At which share of Si replaced by Pb does the density of Si3Ge4Sn (I-42m) come to 6.331 g/cm³, within 0.100 g/cm³? We answer this with r2SCAN runs in the unnamed code. We can run the calculations only at 0, 33.3, 66.7 and 100 %.

First run at 100 %: 6.878 g/cm³. At the extreme setting tried first, the value is too high, so only one direction is open. The next run takes 66.7 % and returns 6.311 g/cm³. This is within the tolerance, so the search stops here. For exactly 6.331 g/cm³, interpolation between runs suggests about 67.9 %.